The biaxial strain in the (0001) plane is sought at which SnPb4Se3S2 (R-3m) has an in-plane stress of 0.22 GPa (tolerance 0.04 GPa). Runs are done with CHGNet 0.3.0 in the chgnet package. Runs can only be made at the following settings: -2, -1, +1 and +2 %.

The first run, at −2 %, gives −0.38 GPa.

The result so far is too low, and more stretching needs more tensile stress. On that basis the search continues with −1 %, which returns −0.19 GPa.

A straight line through the two latest points meets the target near +1.2 %, so +1 % is chosen. Result: 0.21 GPa.

The search ends here, since the result is close enough to the target. Total: three runs.